Among 14 crystals that contain tellurium, we seek one with a density of 5.695 g/cm³ within 0.100 g/cm³. The calculations use r2SCAN as implemented in the unnamed code, one candidate at a time. The following table gives the known mean atomic mass for all candidates.

| candidate | structure | mean atomic mass (u) |
|---|---|---|
| Pb6Te3SeS2 | P31m | 147.4 |
| Cd3TeSeS | Imm2 | 96.0 |
| AgInTe2 | C2/m | 119.5 |
| CuPbTe2 | P4/nmm | 131.5 |
| Cu2Te | Cmcm | 84.9 |
| TiMo2SnTe8 | C2/m | 114.9 |
| Hg2Pb2TeSe3 | Fmm2 | 147.5 |
| SnTeO5 | Pnma | 46.6 |
| MgZn2HgTe4 | P-4m2 | 108.3 |
| Hg3Te2Se | P3m1 | 156.0 |
| ZnBeTe2 | R3m | 82.4 |
| Zn5PbTe5S | P3m1 | 100.3 |
| In2CuAgTe4 | I-4 | 113.9 |
| CdPb4Te5 | I4/m | 157.9 |

Earlier results for crystals that contain tellurium show that a higher mean atomic mass mostly goes with a higher density. This trend guides the choice of candidates. Our first candidate, In2CuAgTe4, yields 5.886 g/cm³. This exceeds the target. The next candidate has a lower mean atomic mass. We choose MgZn2HgTe4, with 108.3 u, which yields 5.706 g/cm³. This crystal is therefore the one sought, and the search ends.